The target is a minimum optical phonon frequency of 30 cm⁻¹ for SiPbP2 (R3m), with a tolerance of 1 cm⁻¹. We vary the pressure and compute each setting with PET-OMAD-S+D3(BJ) in UPET 0.3.1. We restrict the calculations to the settings 0, 1, 2 and 4 GPa, since the setup admits no others.

We begin with a run at 2 GPa. It gives 40 cm⁻¹. The result exceeds the target. We test 0 GPa to learn which way the value moves and get 48 cm⁻¹. Drawing a straight line through the last two results, we expect the target at about 4.5 GPa. The run at 4 GPa, the nearest setting, yields 31 cm⁻¹. The result meets the target of 30 cm⁻¹ within the tolerance, so the search stops here.